Among 13 crystals that contain scandium, we look for a formation energy of -3.1973 eV/atom, within 0.1000 eV/atom. The formation energy of each candidate is calculated in turn, with r2SCAN in VASP. From earlier calculations we already know the mean nearest-neighbour distance of every candidate. These values are collected in the following table.

```json
[
  {"candidate": "LaSc2AlN4", "structure": "I-4m2", "mean nearest-neighbour distance (Å)": 2.1651},
  {"candidate": "CaScAl4", "structure": "Pmma", "mean nearest-neighbour distance (Å)": 2.8418},
  {"candidate": "Sc6GaInN8", "structure": "C2", "mean nearest-neighbour distance (Å)": 2.2166},
  {"candidate": "Ba2ScTaO6", "structure": "Amm2", "mean nearest-neighbour distance (Å)": 2.1525},
  {"candidate": "ScAg3Cl4F2", "structure": "I4/mmm", "mean nearest-neighbour distance (Å)": 2.3249},
  {"candidate": "MgSc2O4", "structure": "I4/mmm", "mean nearest-neighbour distance (Å)": 1.8904},
  {"candidate": "Sc4Zn2CuIr", "structure": "R-3m", "mean nearest-neighbour distance (Å)": 2.8196},
  {"candidate": "YSc2AlN4", "structure": "Pmm2", "mean nearest-neighbour distance (Å)": 2.2071},
  {"candidate": "LuScAl2O6", "structure": "P2_1/c", "mean nearest-neighbour distance (Å)": 1.8430},
  {"candidate": "Y6ScInN8", "structure": "P2/m", "mean nearest-neighbour distance (Å)": 2.3909},
  {"candidate": "Sc2AlBiO6", "structure": "P-6m2", "mean nearest-neighbour distance (Å)": 2.0385},
  {"candidate": "Ba2ScNbO6", "structure": "Amm2", "mean nearest-neighbour distance (Å)": 2.1384},
  {"candidate": "MgScAu6", "structure": "P-3m1", "mean nearest-neighbour distance (Å)": 2.9109}
]
```

Earlier results for crystals that contain scandium suggest a trend: a larger mean nearest-neighbour distance usually comes with a higher formation energy. The choice of candidates follows this trend.

Our first calculation is for Sc4Zn2CuIr, with a result of -0.5913 eV/atom. To bring the result down, we pick a crystal with a smaller mean nearest-neighbour distance, namely Sc2AlBiO6 at 2.0385 Å. The calculation gives -2.7856 eV/atom. Fitting a straight line through the last two points, we aim for a mean nearest-neighbour distance of about 1.8919 Å. That leads us to MgSc2O4 (1.8904 Å), which gives -3.1775 eV/atom. This result agrees with -3.1973 eV/atom within the tolerance, and the search ends with this crystal after three runs.